The question addressed here is at which biaxial strain in its plane the effective electron mass of WMoTeS3 (single layer) reaches 0.472 mₑ, within 0.007 mₑ. It is answered by PBEsol calculations in VASP 6.6.1. Runs can be performed at 0, +0.8, +1.6 and +3.2 % and at no other settings.

The initial run is made at +3.2 % and yields 0.370 mₑ. The search began at an extreme of the available settings. The value obtained there was too low, which leaves only settings on one side. Of these, +1.6 % is taken next and gives 0.429 mₑ. From a linear estimate based on the last two runs, the target lies at about +0.43 %. The next run is therefore made at +0.8 %, the nearest available setting, and gives 0.471 mₑ. This value meets the target of 0.472 mₑ within the tolerance, and no further run is needed.